## Finding the biaxial strain in its plane that gives Bi2Te3 (single layer) the wanted film height

I searched for the biaxial strain in its plane that gave Bi2Te3 (single layer) a film height of 7.51 Å within 0.01 Å, calculating each setting with PBE in the unnamed plane-wave code. I was limited to runs at 0, +0.75, +1.5 and +2.25 %, so no intermediate settings were tried.

I started at 0 %, which gave 7.57 Å.

The result from the first run, made at an end setting, was too high. Because no setting existed past that end, the search could only continue in one direction, and +1.5 % gave 7.45 Å.

From a linear estimate based on the last two runs, the target lay at about +0.75 %. I used +0.75 %, the nearest setting available, and got 7.51 Å.

So the answer was +0.75 %, where the value came out at 7.51 Å. In total the search needed three runs.

All runs mentioned so far are collected below in the order they were carried out.

| strain (%) | height (Å) |
|---|---|
| 0 | 7.57 |
| 1.5 | 7.45 |
| 0.75 | 7.51 |